**C-axis product of resistivity and mean free path of In2Ag (I4/mcm) as a function of biaxial strain in the (001) plane**

At which biaxial strain in the (001) plane does In2Ag (I4/mcm) have a c-axis product of resistivity and mean free path of 9.543 ×10⁻¹⁶ Ω m², within 0.010 ×10⁻¹⁶ Ω m²? To be answered by PBEsol calculations in the unnamed plane-wave code. Runs are available only at -1, -0.5, 0, +0.5 and +1 %.

Start at -0.5 %. Result: 9.808 ×10⁻¹⁶ Ω m². Value too high. Probe at -1 % to find the direction: 9.954 ×10⁻¹⁶ Ω m².

From a linear fit to the last two runs, target near +0.41 %. Closest setting +0.5 % gives 9.537 ×10⁻¹⁶ Ω m². This is within the tolerance around the target of 9.543 ×10⁻¹⁶ Ω m², so the search ends here after three runs.